To find the strain along [001] under uniaxial stress that gives C (diamond) a mean nearest-neighbour distance of 1.541 Å (within 0.001 Å), I ran a series of vdW-DF-cx calculations in SIESTA 5.4.2. The set of settings is fixed at -3, -2, -1 and 0 %, and runs outside that set are not possible.

A first run at 0 % comes out at 1.548 Å.

So far the result is too high, and because stretching a crystal usually moves its atoms apart, the search moves to -1 %. That run gives 1.545 Å.

From a straight line through the two most recent results, the target should be at about -2.3 %. The run at -2 %, as close as possible to that, gives 1.541 Å.

That falls within the tolerance around the target, which ends the search.